At which pressure does AlH3 (R-3c) attain a minimum direct gap of 3.204 eV (tolerance 0.040 eV)? This is addressed with PBEsol calculations performed in ABINIT 10.8.3. Calculations are available only at the following settings: 0, 5, 10, 15 and 20 GPa.

The search starts at 0 GPa, giving 2.473 eV. With the first result, obtained at the end of the range, lying below the target, the remaining candidates all lie on one side. 5 GPa follows and yields 2.973 eV.

The last step moved toward the target but not far enough. The next run, at 10 GPa, gives 3.216 eV. As this is within tolerance of the target value, no further runs are needed.

All runs described above are listed below in the order performed.

```
pressure (GPa)  minimum direct gap (eV)
0                                 2.473
5                                 2.973
10                                3.216
```